# A search over crystals that contain copper for a given mean nearest-neighbour distance

Which of these 13 crystals that contain copper has a mean nearest-neighbour distance of 1.72 Å, within 0.03 Å? To find out, I calculate the mean nearest-neighbour distance for one candidate at a time with PET-OMat-S+D3(BJ) in UPET.

Here are the candidates with their mean atomic masses, which are known in advance:

| candidate | structure | mean atomic mass (u) |
|---|---|---|
| GaCuW2O8 | P2 | 52.41 |
| TaCu3SeS3 | R3m | 68.34 |
| Al2CuAgTe4 | I-42m | 91.97 |
| TaCuS3 | Pnma | 68.14 |
| CuSiO3 | Pmma | 27.93 |
| AlCuO2 | R-3m | 30.63 |
| CuAs2O4 | P4_2/mbc | 39.63 |
| ScCu3Se3 | R-3 | 67.50 |
| Cu2SiPbSe4 | I-4 | 84.78 |
| In2Cu2TeSeS2 | P1 | 78.43 |
| InCuF4 | C2/m | 42.39 |
| Cu2HgSiTe4 | Ama2 | 108.27 |
| TaCu3TeSe3 | R3m | 92.01 |

The choice was guided by earlier results for crystals that contain copper, where those with a higher mean atomic mass mostly had a larger mean nearest-neighbour distance.

First came Al2CuAgTe4. Its mean nearest-neighbour distance came out at 2.60 Å. The value is too high, so the next choice was CuSiO3, whose mean atomic mass is lower at 27.93 u. It came out at 1.70 Å. Since that is close enough to 1.72 Å, this crystal is the one the search was meant to find, and the search ends after two runs.